We searched 11 crystals that contain rhenium for one with an effective electron mass of 1.799 mₑ, within 0.070 mₑ, calculating the effective electron mass of each candidate in turn with PBEsol in VASP. We started from the band gap of the candidates, which earlier calculations had already provided, as given below.

| candidate | band gap (eV) |
|---|---|
| Li5ReO6 (C2/m) | 2.169 |
| BaNaRePbO6 (F-43m) | 1.830 |
| AgAuRe2O8 (I-4) | 1.134 |
| Cs2ReCl6 (Fm-3m) | 0.923 |
| Y2ReO5 (P4/n) | 0.790 |
| NaLi4ReO6 (C2) | 2.236 |
| CsReS4 (I4_1/amd) | 0.904 |
| CuReO4 (Fd-3m) | 1.809 |
| La2ReO5 (P4/n) | 0.778 |
| Sr3ReH7 (P6_3/mmc) | 0.787 |
| NaReO4 (I4_1/amd) | 3.946 |

Earlier results for crystals that contain rhenium showed that those with a larger band gap mostly had a larger effective electron mass, and this guided the choice of candidates.

1. We started with AgAuRe2O8, which gave 0.771 mₑ.
2. Because the last result was too low, NaLi4ReO6, with a larger band gap of 2.236 eV, was calculated next and gave 1.803 mₑ.

This was the crystal we had been looking for, and the search ended there.